Question: which of 12 crystals of space group P6_3/mmc reaches a volume per atom of 14.42 Å³, within 0.70 Å³? Candidates are taken one by one and calculated with PET-OMAD-S in UPET 0.3.1.

Each candidate's mean atomic mass is known beforehand:

```
candidate  mean atomic mass (u)
BaInAs                    109.0
VPbS2                      80.6
SrGa2P2                    57.8
Sc2InC                     54.2
Sc2In                      68.2
Ag3As                      99.6
KNbSe2                     72.5
Zr3Al3C5                   37.7
ScSb                       83.4
Sn2SN2                     59.5
Ti2Al3C4                   25.0
Ti2GaB                     44.1
```

Among crystals of space group P6_3/mmc, a higher mean atomic mass has mostly gone with a larger volume per atom in earlier results. The search uses this to pick candidates.

We start with Sc2InC. Its volume per atom comes out as 18.06 Å³.

Since the value lies above the target, we take Zr3Al3C5, whose mean atomic mass is lower at 37.7 u. Its result is 12.01 Å³.

A linear estimate through the last two points gives a mean atomic mass of about 44.3 u. The remaining crystal closest to that is Ti2GaB, at 44.1 u. It comes out at 14.32 Å³.

The result is within the tolerance. This is the crystal we were searching for.